The question here is at which biaxial strain in the (001) plane the band gap of HfSiGe2O8 (Pm) reaches 1.872 eV, within 0.010 eV. I answer it with calculations using PBEsol in the unnamed plane-wave code. For reference, the settings that can be run are -1.6, -0.8, 0, +0.8 and +1.6 %. Values in between cannot be computed directly.

I start at 0 %, which gives 1.810 eV. That is too low. With one run it is not yet clear which way to go, so a second run is made at -0.8 %. It gives 1.850 eV.

The straight line through the two latest points crosses the target at roughly -1.24 %. At -1.6 %, the nearest setting, the value is 1.903 eV. The available settings do not allow a result within the tolerance of the target. The two neighbours -1.6 % and -0.8 % bracket the target of 1.872 eV, but both miss it. The better of them is -0.8 %, with 1.850 eV. Drawing a straight line between their results, the target is reached at about -1.13 %.